# Tuning the volume per atom of GaBP2 (P3m1) by biaxial strain in the (11-20) plane

The aim was to find the biaxial strain in the (11-20) plane at which the volume per atom of GaBP2 (P3m1) reached 15.33 Å³, within 0.03 Å³. This was done with PBEsol calculations in VASP. Runs were possible at -1.6, -0.8, 0, +0.8 and +1.6 % and at no intermediate or further settings.

The first value obtained, at 0 %, was 15.58 Å³. The result up to this point had been too high. As stretching a crystal usually gives it more volume, -1.6 % lay on the side that should correct this, and it gave 15.22 Å³. A straight line through the last two runs reached the target at about -1.11 %. The nearest available setting was -0.8 %, which gave 15.39 Å³. Although the target of 15.33 Å³ fell between the results for the neighbouring settings -1.6 % and -0.8 %, both missed it by more than the tolerance. The best of them was -0.8 %, which gave 15.39 Å³. A linear estimate put the target at about -1.08 %.